Which of the crystals that contain manganese reaches a target maximum atomic spin moment

Candidates from a set of 11 crystals that contain manganese are calculated one at a time with PBEsol in SIESTA, until one shows a maximum atomic spin moment of 4.610 μB within 0.080 μB. We collect the volume per atom of the candidates, taken from earlier calculations, in the following table.

<table>
<tr><th>candidate</th><th>structure</th><th>volume per atom (Å³)</th></tr>
<tr><td>MnZnCd2Te4</td><td>Cm</td><td>31.86</td></tr>
<tr><td>Mn2Co2N</td><td>Cmmm</td><td>9.98</td></tr>
<tr><td>MnS2</td><td>Pnnm</td><td>13.60</td></tr>
<tr><td>MnHgTe2</td><td>R3m</td><td>32.57</td></tr>
<tr><td>MnInF4</td><td>P-43m</td><td>18.23</td></tr>
<tr><td>Mn2CoAu</td><td>P4/mmm</td><td>13.67</td></tr>
<tr><td>MnFe2Co</td><td>Pmmm</td><td>10.95</td></tr>
<tr><td>MnCdSeS</td><td>Cm</td><td>23.96</td></tr>
<tr><td>MgMnO3</td><td>I4/mcm</td><td>9.41</td></tr>
<tr><td>Mn5Co4Ni</td><td>P4/mmm</td><td>11.29</td></tr>
<tr><td>MnSb</td><td>NiAs type</td><td>19.56</td></tr>
</table>

Among crystals that contain manganese, a larger volume per atom mostly goes with a larger maximum atomic spin moment in earlier results. We use this trend to choose the next candidate.

The first candidate, MnS2, gives 0.978 μB. To bring the value up, we select MnZnCd2Te4, whose volume per atom of 31.86 Å³ is larger, and obtain 4.423 μB. Being below the target, this points to a crystal with a larger volume per atom, and MnHgTe2, at 32.57 Å³, yields 4.663 μB. This crystal is the one sought, and the search ends.